Screening crystals of space group P4/mmm for a target Debye temperature

The search covers 15 crystals of space group P4/mmm, with the goal of a Debye temperature of 395 K within 20 K. One candidate at a time is calculated with MACE-MPA-0, run in MACE 0.3.16.

Each candidate's mean atomic mass, which is already available, is given in the table below.

| candidate | mean atomic mass (u) |
|---|---|
| CoWSi2Ge2 | 74.03 |
| NbAlC2 | 35.98 |
| NaLaSn2O6 | 49.53 |
| Sr2NbSnO6 | 48.29 |
| BaHfAl2O6 | 46.58 |
| TiTaCo2 | 86.67 |
| ZrTaC2 | 74.05 |
| MnNi6Pt | 75.27 |
| MgFeCo2 | 49.50 |
| KRu2BiO6 | 54.62 |
| MgSnS2 | 51.78 |
| EuHfSO2 | 78.90 |
| TiAlCo2 | 48.18 |
| GaAuTeSe | 118.32 |
| CaLi4Se2I2 | 53.29 |

Among crystals of space group P4/mmm, a higher mean atomic mass has mostly gone together with a lower Debye temperature in earlier results, and the search uses this as a guide.

We begin with MgFeCo2, for which the calculation gives 466 K.

As the result exceeds the target, we turn to a crystal with a higher mean atomic mass, namely KRu2BiO6 (54.62 u), which yields 404 K.

This crystal meets the requirement, and the search is complete after two runs.